# Finding the biaxial strain in the (001) plane that gives TiO2 (P4_2/mnm) the wanted in-plane stress

We look for the biaxial strain in the (001) plane that gives TiO2 (P4_2/mnm) an in-plane stress of -3.9 GPa, within 0.6 GPa. Each run is a MACE-MPA-0+D3(BJ) calculation in MACE 0.3.16. Only the settings -1.5, -0.75, +0.75 and +1.5 % can be used for the runs.

The first run is at -1.5 %. It gives -5.4 GPa. The value so far is too low. Since more stretching needs more tensile stress, we move to -0.75 %. It gives -2.6 GPa. The closest result is -2.6 GPa, from -0.75 %. It is still outside the tolerance. The target -3.9 GPa lies between the results for the neighbours -1.5 % and -0.75 %. A straight line between these results crosses the target at about -1.10 %.